**Selecting from crystals of space group I-42d that contain selenium by longitudinal speed of sound**

We look for a crystal among 9 crystals of space group I-42d that contain selenium with a longitudinal speed of sound of 3.106 km/s, to within 0.080 km/s. Each candidate is calculated separately, using PET-OMat-S in UPET. To guide the choice, here is the mean atomic mass of every candidate, known before the search.

```
candidate  mean atomic mass (u)
SiSe2                      62.0
GeSe2                      76.9
HfSe2                     112.1
InCuSe2                    84.1
Hg2SeS                    128.1
LiGaSe2                    58.7
SnSe2                      92.2
MgZnSe2                    61.9
Zn2TeSe                    84.3
```

Among crystals of space group I-42d that contain selenium, a higher mean atomic mass has mostly gone with a lower longitudinal speed of sound in earlier results, and the search uses this to choose the next candidate.

Our first calculation, for SnSe2, gives a longitudinal speed of sound of 1.903 km/s. Too low, so we choose a lower mean atomic mass. The next candidate is SiSe2 (62.0 u), which gives 3.092 km/s. Since this matches 3.106 km/s within the tolerance, the search ends with this crystal.